At which biaxial strain in the (0001) plane does the minimum direct gap of SiGe3 (P3m1) come to 1.19 eV, within 0.02 eV? We answer this with B3PW91 calculations in PySCF. The crystal structures used here had been relaxed beforehand with PBEsol. The settings we can compute are limited to -2.25, -1.5, -0.75 and 0 %.

Our first run is at 0 % and gives 1.13 eV. A first run at the outermost setting gave a value that was too low. The only way to go from there is toward the other end, so we tried -1.5 % next and got 1.32 eV. The linear estimate from the last two runs is about -0.47 %. The nearest setting we can use is -0.75 %, and it gives 1.23 eV. The target of 1.19 eV lies between the results for -0.75 % and 0 %, which are neighbouring settings, but neither is within the tolerance. The closer one is -0.75 %, with 1.23 eV. A straight line between the two results reaches the target at about -0.45 %.